### Controlling the volume per atom of GeS2 (I-42d) by biaxial strain in the (110) plane

Calculations with PBEsol in the unnamed plane-wave code serve to find the biaxial strain in the (110) plane that brings the volume per atom of GeS2 (I-42d) to 23.186 Å³, to within 0.040 Å³. Calculations are available only at -1.2, 0, +1.2 and +2.4 %, so the answer must be chosen from these settings.

The first run, at 0 %, gives 23.467 Å³.

The value so far is too high. Since stretching a crystal usually gives it more volume, the next run uses -1.2 %, which gives 23.203 Å³. With this result inside the tolerance, the search stops.